Search among crystals that contain zinc for a target minimum direct gap

Which of 14 crystals that contain zinc has a minimum direct gap of 3.161 eV, within 0.100 eV? Candidates were calculated one at a time with revPBE in SIESTA 5.4.2.

The table below lists the known mean atomic mass of each candidate.

| candidate | mean atomic mass (u) |
|---|---|
| ZnBeSe2 (P3m1) | 58.1 |
| ZnWO4 (P2/c) | 52.2 |
| Zn3Cd2Te3Se2 (Cm) | 96.2 |
| Zn2Cd4TeS5 (P3m1) | 72.4 |
| ZrZnCu2S4 (I-4) | 51.5 |
| Mg2ZnO3 (Immm) | 27.0 |
| Zn6TeS5 (P3m1) | 56.7 |
| CdZnS2 (P3m1) | 60.5 |
| Mg4ZnO5 (I4/m) | 24.3 |
| ZnSe (zinc blende) | 72.2 |
| ZnHgS2 (P3m1) | 82.5 |
| Zn5Te2Se2S (R3m) | 77.2 |
| ZnSiN2 (P3m1) | 30.4 |
| ZnS (P3m1) | 48.7 |

Previous results for crystals that contain zinc indicated that the minimum direct gap mostly fell as the mean atomic mass rose, those with a higher mean atomic mass having a smaller minimum direct gap. The search followed this.

The calculation for Zn3Cd2Te3Se2, taken first, gave 0.796 eV.

This was too low, so a crystal with a lower mean atomic mass came next: ZnS, whose mean atomic mass was 48.7 u. It gave 2.155 eV.

Since the value fell short of the target, ZnSiN2, with its lower mean atomic mass of 30.4 u, was taken next, giving 0.615 eV.

With ZnSiN2, the result moved away from the target despite its mean atomic mass. The rule of thumb did not hold here, and the search went on. Since the value fell short of the target, Mg4ZnO5, with its lower mean atomic mass of 24.3 u, was taken next, giving 3.447 eV.

From the last two results, a linear estimate placed the target near a mean atomic mass of 24.9 u. The candidate closest to this, Mg2ZnO3 with 27.0 u, gave 3.200 eV.

The crystal sought had been found, after five runs.